The aim is to find, among 9 crystals that contain indium, one whose band gap is 1.99 eV within 0.08 eV. Candidates are done one at a time, with PBE+D3(BJ) in Quantum ESPRESSO 7.5.

Earlier calculations give the formation energy for each candidate. They are listed below.

\begin{tabular}{lr}
\hline
candidate & formation energy (eV/atom) \\
\hline
LiInCl4 (R-3m) & -1.2685 \\
AlInAg2Cl8 (P-1) & -1.0942 \\
InSbS3 (C2/m) & -0.4371 \\
In2Se3 (Imm2) & -0.4835 \\
In4Se3S (Pm) & -0.5060 \\
In2Bi2Te3 (R-3m) & -0.1996 \\
InB5Sb3N3 (C2) & 0.2308 \\
InAuNCl (R3m) & 0.2567 \\
Al3GaIn4Se6S2 (P3m1) & -0.5760 \\
\hline
\end{tabular}

Earlier results for crystals that contain indium show that a higher formation energy mostly goes with a smaller band gap. This guides the choice among the candidates.

InSbS3 goes first and gives 0.98 eV. The result is below the target, so a crystal with a lower formation energy comes next. This is AlInAg2Cl8, with −1.0942 eV/atom. Its result is 1.89 eV. By a straight line through the last two results, the target lies near a formation energy of −1.1664 eV/atom. LiInCl4 comes closest among the rest (−1.2685 eV/atom) and gives 2.04 eV. This crystal matches the target. The search ends after three runs.